The target is a minimum direct gap of 8.98 eV for LiCl (rock salt), with a tolerance of 0.02 eV. The setting varied is biaxial strain in the (001) plane, and each point is calculated with G0W0@LDA in ABINIT 10.8.3. The crystal structures had been relaxed with PBEsol before these calculations. Only 0, +1.2, +2.4 and +3.6 % can be used as settings for the runs.

Starting from 0 % gives 9.21 eV. Too high a value from the first run, made at the outermost setting, leaves one side to search. Running +1.2 % next yields 9.09 eV. By a linear estimate, the target lies at about +2.3 %. The next run uses +2.4 %, the nearest available, and gives 8.97 eV. That matches the target of 8.98 eV within the tolerance, and the search stops here.